## Searching crystals of space group C2/m that contain phosphorus for a wanted density of states near the Fermi level

The task is to find, among 10 crystals of space group C2/m that contain phosphorus, one with a density of states near the Fermi level of 0.24 states/eV per atom within 0.02 states/eV per atom. Each candidate is calculated in turn with PBE in CP2K 2026.2. Earlier calculations give the following values of mean nearest-neighbour distance for the candidates.

\begin{tabular}{lr}
\hline
candidate & mean nearest-neighbour distance (Å) \\
\hline
CaTaPd4P4 & 2.4075 \\
V2PtP2Br2 & 2.4133 \\
WP2 & 2.3965 \\
CrAsP & 2.3783 \\
CaZrPd4P4 & 2.4542 \\
TaNb4P5 & 2.4850 \\
MoP2 & 2.4002 \\
CaHfPd4P4 & 2.4191 \\
TaNb3P4 & 2.4780 \\
LaYRu4P4 & 2.5042 \\
\hline
\end{tabular}

Guide for the choice: in earlier results for crystals of space group C2/m that contain phosphorus, the density of states near the Fermi level is mostly higher where the mean nearest-neighbour distance is larger. The first candidate is CaHfPd4P4, with a density of states near the Fermi level of 0.30 states/eV per atom. Since the value is too high, the search moves to a smaller mean nearest-neighbour distance. The choice is CaTaPd4P4 (2.4075 Å), which gives 0.25 states/eV per atom. Here the crystal meets the target of 0.24 states/eV per atom, and no further candidates need checking.